### Matching a wanted shear modulus within crystals of space group P-6m2

Which of these 16 crystals of space group P-6m2 has a shear modulus of 47.7 GPa, within 7.0 GPa? We calculate the shear modulus one candidate at a time with PET-MAD-S 1.6 in UPET 0.3.1. The table shows the mean nearest-neighbour distance of every candidate, taken from earlier calculations.

```
candidate     mean nearest-neighbour distance (Å)
Cs3Br2Cl                                    3.580
Zr2HfNbN4                                   2.250
HfTi5N6                                     2.138
AlW6SiC4                                    2.225
Ta2Nb3P5                                    2.537
TiTaAl6                                     2.720
Zr4AlSiN2                                   2.430
K4PCl                                       3.186
YZrHf2                                      3.183
LiY6Sc                                      3.465
TaMo2CN2                                    2.200
KTiPBr2                                     2.645
Ta2AsP                                      2.553
Li2TaNbN2Cl2                                2.268
BaAlGa                                      2.937
ZrNbRuC                                     2.367
```

The choice follows a trend seen for crystals of space group P-6m2. Earlier results show that a larger mean nearest-neighbour distance mostly comes with a lower shear modulus.

First up is Zr4AlSiN2, which gives 92.0 GPa.

Since that is too high, we choose TiTaAl6, with a larger mean nearest-neighbour distance of 2.720 Å, and obtain 43.0 GPa.

That matches the target 47.7 GPa within the tolerance, so this is the crystal we wanted.